Which of 10 crystals that contain tellurium has a maximum zone-centre phonon frequency without LO shift of 141 cm⁻¹, within 5 cm⁻¹? We calculate the maximum zone-centre phonon frequency without LO shift for one candidate at a time, with PET-MAD-S 1.6 in UPET 0.3.1. The mean atomic mass of every candidate is already known. The table lists it.

```
candidate,structure,mean atomic mass (u)
CdTe,P6_3mc,120.00
Hg3Te2Se,I-4m2,155.99
In4Te2SeS,I-4m2,103.19
Hg4Te3S,Cmmm,152.15
CdPb3Te2Se2,R3m,143.39
ZnSn2Pb2Te5,P4mm,135.52
Ag2SnTe2Se,Cmc2_1,111.44
Zn5TeSe2S2,I-4m2,67.66
LiSbTe2,P-3m1,95.97
In2GeTe2S2,Imm2,88.80
```

Earlier results for crystals that contain tellurium show that those with a higher mean atomic mass mostly have a lower maximum zone-centre phonon frequency without LO shift. We use this to guide the choice. The first candidate is Zn5TeSe2S2. Its maximum zone-centre phonon frequency without LO shift comes out as 302 cm⁻¹. Too high. CdPb3Te2Se2 has a higher mean atomic mass, 143.39 u. Its result is 147 cm⁻¹. A straight line through the last two results puts the target at a mean atomic mass of about 146.32 u. Hg4Te3S comes nearest among those left, with 152.15 u. It gives 271 cm⁻¹. Hg4Te3S breaks the rule of thumb. Its result moves away from the target. The mean atomic mass alone does not decide. We continue. We need a lower value, so we move to a higher mean atomic mass. Hg3Te2Se has 155.99 u and gives 143 cm⁻¹. This crystal fits the target of 141 cm⁻¹. We end the search here.